At which biaxial strain in the (0001) plane does the density of ZnCu2SnO4 (P-3m1) reach 5.986 g/cm³, within 0.008 g/cm³? Calculations with PBEsol in VASP answer this. Runs are possible only at -1.5, -1, -0.5 and 0 %.

The search begins at 0 %, with a result of 5.964 g/cm³. It is known that stretching a crystal usually lowers its density. With the current value too low, that points to −0.5 %, and the run there gives 6.003 g/cm³. Outcome: no setting qualifies. The target, 5.986 g/cm³, sits between the results for the adjacent settings −0.5 % and 0 %, and both miss the tolerance. Best is −0.5 %, at 6.003 g/cm³. A linear estimate places the target near −0.28 %.